The minimum direct gap of crystals that contain indium: selection of a crystal with the wanted value

The minimum direct gap is calculated with HSE06@PBE in GPAW for one candidate at a time, until one of 15 crystals that contain indium gives 2.9 eV within 0.1 eV. Relaxation of the crystal structures had been carried out with PBE in advance.

Known values of the mean atomic mass for all candidates are as follows.

```
candidate    structure  mean atomic mass (u)
Al5InAs6            Cm                    58
LiInS2          Pna2_1                    46
Mg4NbInO8          I-4                    31
In2Ag4BrCl5       P3m1                    77
In6AsP5           C222                    77
In2O3             C2/m                    56
InBN2               Cm                    38
Al3GaIn4N8          Cm                    45
AlInS3            R-3c                    48
Al2InN3          P-3m1                    35
Cs2RbInF6        Fm-3m                    58
AlIn5P6             Cm                    66
In2Te5            I4/m                   124
ZnIn2Se4           I-4                    87
NbInO4            P2/c                    45
```

Earlier results for crystals that contain indium show that those with a higher mean atomic mass mostly have a smaller minimum direct gap. This is used to guide the choice of candidates. The first candidate is NbInO4, with a minimum direct gap of 5.1 eV. Since the value is too high, In2Ag4BrCl5 is calculated next for its higher mean atomic mass of 77 u. The result is 2.9 eV. With two runs made in total, this crystal is identified as the one sought.